**Searching crystals that contain rubidium for a given band gap**

The search covers 8 crystals that contain rubidium and seeks a band gap of 6.60 eV, within 0.20 eV. Each step is one PBEsol+D3(BJ) calculation in SIESTA.

Each candidate's formation energy, as found in earlier calculations, is given in the table.

| candidate | formation energy (eV/atom) |
|---|---|
| Rb2LiBiCl6 (P4/mmm) | −1.7716 |
| RbF (rock salt) | −2.9639 |
| CsRbTl2BrCl5 (Imm2) | −1.5344 |
| RbLaF4 (R-3m) | −3.8759 |
| Rb2Tl2BrCl5 (I4mm) | −1.4929 |
| RbCdCO3F (P-6m2) | −1.8445 |
| Rb2KAsF6 (Fm-3m) | −2.7795 |
| RbCdF3 (cubic perovskite) | −2.5935 |

Guide: among crystals that contain rubidium, earlier results link a higher formation energy with a smaller band gap in most cases.

The first candidate is Rb2LiBiCl6. Its band gap comes out as 1.12 eV. The result is below the target. A lower formation energy is needed, so RbLaF4 (−3.8759 eV/atom) comes next and gives 6.51 eV. This matches the target of 6.60 eV, so this crystal is the one sought. The search ends after two runs.